At which pressure does NbMoN2 (P-3m1) have a density of 9.312 g/cm³? A deviation of up to 0.020 g/cm³ is accepted. The search uses LDA calculations run in VASP. Runs are possible only at the following settings: 0, 5, 10 and 15 GPa.

The search starts at 0 GPa. The result is 8.973 g/cm³. The last result was too low. It follows from physics that pressure raises the density. The search accordingly proceeds to 5 GPa. The run gives 9.092 g/cm³. A linear estimate from the last two runs gives about 14.2 GPa. The closest setting available is 15 GPa. The run there gives 9.319 g/cm³. This value is within the tolerance around the target of 9.312 g/cm³. The search is complete after three runs.